## Exercise: setting the ionisation energy of SnC (wurtzite) by changing the thickness of a hydrogen-capped film with (11-20) faces

We want to know at which thickness of a hydrogen-capped film with (11-20) faces the ionisation energy of SnC (wurtzite) comes to 5.016 eV, allowing 0.020 eV either way. PBE calculations in VASP will tell us. For the geometry, we used structures that had already been relaxed with PBEsol. The available runs cover 5.3, 7.1, 8.9 and 10.7 Å, and no other settings.

The calculation at 8.9 Å comes out at 4.646 eV. We are below the target. To find out which direction helps, we run at 7.1 Å as well, which gives 4.783 eV. We are closer now, but still short of the target. Going further to 5.3 Å gives 5.011 eV. We are within the tolerance now, so the search stops here after three runs.